Goal: a band gap of 2.70 eV, to within 0.07 eV. The candidates are 10 crystals that contain magnesium. LDA calculations in CP2K are run for one at a time.

We start from earlier calculations. They give the following mean nearest-neighbour distance for the candidates.

```
candidate   structure  mean nearest-neighbour distance (Å)
Mg2Al2Se5       P-3m1                                 2.45
Mg2SnO4          Imma                                 2.01
MgSnN2         Pna2_1                                 2.05
Mg2NiO3          Immm                                 2.07
La2MgS4        spinel                                 2.63
MgPbSeS        P4/mmm                                 2.82
MgSiN2         Pna2_1                                 1.82
MgSnAsP    I2_12_12_1                                 2.53
MgSe2            Pa-3                                 2.49
MgCdSe2         P-4m2                                 2.58
```

The choice is guided by earlier results. In crystals that contain magnesium, a larger mean nearest-neighbour distance mostly comes with a smaller band gap.

1. For MgCdSe2, the first candidate, the calculation gives 1.28 eV.
2. This falls short. A smaller mean nearest-neighbour distance should help, so Mg2NiO3 is tried. Its mean nearest-neighbour distance is 2.07 Å, its result 1.24 eV.
3. For Mg2NiO3, the value went the wrong way. So mean nearest-neighbour distance alone does not decide the result. We continue. Since the result is too low, the next candidate has a smaller mean nearest-neighbour distance. I chose MgSiN2 (1.82 Å), which gives 4.21 eV.
4. Next comes a linear estimate: a mean nearest-neighbour distance of about 1.95 Å. That points to Mg2SnO4, whose mean nearest-neighbour distance is 2.01 Å. It gives 2.65 eV.

Close enough. This is the crystal with a result near 2.70 eV, and no more candidates are needed.